The aim is to find the biaxial strain in the (0001) plane at which GaAl3As4 (R3m) has a density of 4.198 g/cm³ (tolerance 0.009 g/cm³). Calculations were run with WC in SIESTA 5.4.2. The available settings are limited to -3, -2, -1 and 0 %.

The search begins at -1 %, which yields 4.077 g/cm³. The current value is too low, and stretching a crystal usually lowers its density. The search therefore continued with -2 %, which produced 4.139 g/cm³. From a linear estimate the target should lie at roughly -3.0 %. The run is made at -3 %, the closest available setting, and returns 4.202 g/cm³. As this is close enough to the target of 4.198 g/cm³, no further runs were needed.

The following table sets out each of these runs in turn, from first to last.

```
strain (%),density (g/cm³)
-1,4.077
-2,4.139
-3,4.202
```